Looking through films with (110) faces for the right ionisation energy

Which of the 11 films with (110) faces has an ionisation energy of 5.11 eV, give or take 0.10 eV? I checked one candidate at a time with revTPSS calculations in VASP. Relaxation of the structures was done earlier, with PBE.

Earlier calculations already give the band gap of every candidate, listed below.

| candidate | crystal structure | film | band gap (eV) |
|---|---|---|---|
| PbSe(110) | rock salt | 8.8 Å | 1.2 |
| YSc2InN4(110) | – | 10 Å, In at the surface | 0.4 |
| InP(110) | zinc blende | 10.5 Å | 1.1 |
| LiInTe2(110) | I-42d | 13.8 Å | 1.8 |
| SiGe(110) | zinc blende | 5.9 Å, H-capped | 1.5 |
| YSc2AlN4(110) | – | 10 Å, Al at the surface | 0.4 |
| BaSrCl2F2(110) | Imma | 6.5 Å | 5.4 |
| MgCO3(110) | Pnma | 9.4 Å | 4.1 |
| MgSnP2(110) | I-42d | 6.3 Å | 0.7 |
| YSc2GaN4(110) | – | 10 Å, Ga at the surface | 0.3 |
| HfC(110) | zinc blende | 3.6 Å | 0.7 |

Among films with (110) faces, a larger band gap has mostly gone with a higher ionisation energy in earlier results. That steered which candidate I picked next.

The first candidate was HfC(110), and its ionisation energy came out as 3.71 eV. With the result too low, MgCO3(110) came next because of its larger band gap (4.1 eV). It gave 6.60 eV. Drawing a straight line through the last two points suggests a band gap of roughly 2.3 eV. The closest remaining candidate is LiInTe2(110), at 1.8 eV, which gave 5.69 eV. Since the result was too high, I moved to a crystal with a smaller band gap, InP(110) (1.1 eV), and got 5.18 eV. That puts it within the tolerance, so I stopped the search with this crystal.